I searched 11 crystals of space group P4/mmm that contain oxygen for a density of 5.0 g/cm³, allowing 0.2 g/cm³ either way, calculating one candidate at a time with r2SCAN in VASP 6.6.1. The table below gives the known mean atomic mass of every candidate.

```
candidate,mean atomic mass (u)
Ba2TaOsO6,74.2
Ba2TaIrO6,74.4
TiTaSn2O6,56.2
LuMg2TaO6,50.1
BaSr2Ti3O9,40.0
BaCaHf2O6,63.0
WMoO6,47.0
NaRu2BiO6,53.0
Sr3HfNb2O9,51.4
Lu2MgTiO6,51.8
SrMgO2,36.0
```

In my earlier results for crystals of space group P4/mmm that contain oxygen, those with a higher mean atomic mass mostly also have a higher density. I used this to guide the choice, but only within crystals of space group P4/mmm that contain oxygen.

For the first candidate, Sr3HfNb2O9, I obtained 6.4 g/cm³.

The result was above the target, so the next run was BaSr2Ti3O9, with its lower mean atomic mass of 40.0 u. It gave 5.4 g/cm³.

The value lies above the target, so I went on to SrMgO2, whose mean atomic mass is lower (36.0 u). It gave 4.3 g/cm³.

After three runs, I stopped the search without a match. Judging from the results so far and the rule that guided the search, the wanted crystal should have a mean atomic mass between 36.0 u and 40.0 u, but none of the untried candidates lies in that range. The closest result was that of BaSr2Ti3O9, at 5.4 g/cm³.